Task: pick out, from 8 crystals of space group Fmm2 that contain nickel, one with a transverse speed of sound of 3.027 km/s (within 0.060 km/s). The transverse speed of sound comes from MACE-MPA-0 runs in MACE, one crystal per run.

From earlier calculations we have the mean nearest-neighbour distance of all candidates. The table lists them.

```
candidate,mean nearest-neighbour distance (Å)
Al2Ni12BiSb,2.5165
Ti2AlNiCu12,2.5499
CoNi3B2,2.1221
Al8CoNiCu4Pt2,2.5376
Fe3NiB2,2.1456
CoNi2PtB2,2.1686
FeCoNi2B2,2.1328
MnFeNi,2.5074
```

Earlier results for crystals of space group Fmm2 that contain nickel show a pattern. Those with a larger mean nearest-neighbour distance mostly have a lower transverse speed of sound. This guides our choice. The first candidate is Ti2AlNiCu12. Its transverse speed of sound comes out at 2.468 km/s. This is below the target. Next comes MnFeNi, whose mean nearest-neighbour distance is smaller: 2.5074 Å. It gives 3.012 km/s. That matches 3.027 km/s. The search ends after two runs.